We want to find, among 11 nitrogen-doped crystals, one whose maximum gap near the Fermi level is 2.94 eV to within 0.10 eV. Each candidate is calculated in turn with PBEsol in VASP. For each candidate the change in volume per atom is already known from earlier calculations. These values are collected below.

| candidate | crystal structure | defect | change in volume (%) |
|---|---|---|---|
| SnO2 | P4_2/mnm | N-doped, −0.8% biaxial strain in the (001) plane, cell of 24 atoms | 0.50 |
| AlInO3 | R32 | N-doped, cell of 40 atoms | 0.47 |
| CeO2 | fluorite | N-doped, cell of 24 atoms | 0.44 |
| Al2O3 | C2/m | N-doped, cell of 30 atoms | 0.91 |
| ScTaO4 | I-4m2 | N-doped, cell of 30 atoms | 0.53 |
| ZrO2 | P4_2/nmc | N-doped, cell of 24 atoms | 0.67 |
| LaNbO4 | C2/c | N-doped, cell of 24 atoms | 0.67 |
| PtS | P4_2/mmc | N-doped, −1% biaxial strain in the (001) plane, cell of 32 atoms | -1.19 |
| VTl3S4 | I-43m | N-doped, cell of 32 atoms | -2.64 |
| MgO | rock salt | N-doped, cell of 32 atoms | 0.97 |
| AlInCdO4 | R3m | N-doped, cell of 28 atoms | 0.29 |

For nitrogen-doped crystals, a larger change in volume per atom mostly goes with a larger maximum gap near the Fermi level, as earlier results show. We use this to choose among the candidates.

1. Starting with N-doped AlInO3, we obtain 1.47 eV.
2. Since the result is too low, we move to N-doped MgO, whose change in volume per atom of 0.97 % is larger. Its result is 3.93 eV.
3. Since the result is too high, we move to N-doped SnO2, whose change in volume per atom of 0.50 % is smaller. Its result is 0.81 eV.
4. A straight line through the last two results puts the target at a change in volume per atom of about 0.82 %. Of the remaining candidates, N-doped Al2O3 comes nearest with 0.91 %, and it gives 2.89 eV.

The result agrees with 2.94 eV within the tolerance, so this is the crystal that was sought.